Our question is which of 9 crystals of space group Cmc2_1 has a formation energy equal to −1.609 eV/atom, within a tolerance of 0.090 eV/atom. We answer it by calculating one candidate at a time, with PBEsol in Quantum ESPRESSO. For every candidate the mean atomic mass is already known, as listed in the following table.

| candidate | mean atomic mass (u) |
|---|---|
| Sc2SiO5 | 24.75 |
| Ga2InP3 | 57.86 |
| ScAl2N3 | 23.49 |
| BaCaSnO4 | 51.44 |
| Cs2Te3 | 129.72 |
| Ga2InN3 | 49.38 |
| Ga2InAs3 | 79.84 |
| Ge3N2O3 | 36.74 |
| Ga2InSb3 | 103.26 |

Among crystals of space group Cmc2_1, a higher mean atomic mass has mostly gone together with a higher formation energy in earlier results. This helps us decide which candidate to try next.

A first calculation is made for Ga2InAs3. The result is −0.247 eV/atom. The result exceeds the target. Following the rule of thumb, we move to a lower mean atomic mass and calculate Ge3N2O3, whose mean atomic mass is 36.74 u. The result is −0.893 eV/atom. We are above the target, so we look for a lower mean atomic mass. The choice falls on ScAl2N3, with 23.49 u, which gives −1.572 eV/atom. This is the crystal we were looking for, and the search ends here after three runs.